**Search over share of Ga replaced by Sc for a target effective electron mass of AlGa3In2N6 (Cm)**

Calculations with PBEsol in VASP 6.6.1 were used to find at which share of Ga replaced by Sc the effective electron mass of AlGa3In2N6 (Cm) came to 0.20 mₑ, within 0.01 mₑ. No runs were possible at settings other than 0, 33.3, 66.7 and 100 %.

The first calculation was done at 100 % and gave 0.30 mₑ. Because the first run had already used an extreme setting and its value was too high, the search could only move in one direction. The next run used 33.3 %, which gave 0.20 mₑ. The result matched the target of 0.20 mₑ within the tolerance, and no further runs were made.